Among 10 crystals of space group Immm, one with a maximum zone-centre phonon frequency without LO shift of 488.89 cm⁻¹ (tolerance 20.00 cm⁻¹) is sought. Each candidate is calculated in turn at the PBEsol level in the unnamed code.

Values of mean nearest-neighbour distance for each candidate, from earlier calculations, are listed below.

```
candidate,mean nearest-neighbour distance (Å)
Mn5CoSi6,2.39
In3Ni,2.69
Hf2SiSnO8,1.91
SrMg2O3,2.12
La2TaN3O,2.13
Nb2CoSi2,2.40
Sc4AlN5,2.17
MnCu2,2.53
Hf3SnO8,2.08
InCoAu2Sn2,2.74
```

Earlier results for crystals of space group Immm show that those with a larger mean nearest-neighbour distance mostly have a lower maximum zone-centre phonon frequency without LO shift. This guides the choice of candidates.

SrMg2O3 is calculated first and gives 557.34 cm⁻¹. Too high. Moving to a larger mean nearest-neighbour distance, the next run is Sc4AlN5 (mean nearest-neighbour distance 2.17 Å), with a result of 689.86 cm⁻¹. Contrary to expectation, Sc4AlN5 lies further from the target. Factors other than the mean nearest-neighbour distance evidently matter, and the search goes on. Since the value is above the target, Mn5CoSi6 is chosen next for its larger mean nearest-neighbour distance of 2.39 Å. It yields 476.82 cm⁻¹. This meets the target of 488.89 cm⁻¹, so the search ends with this crystal after three runs.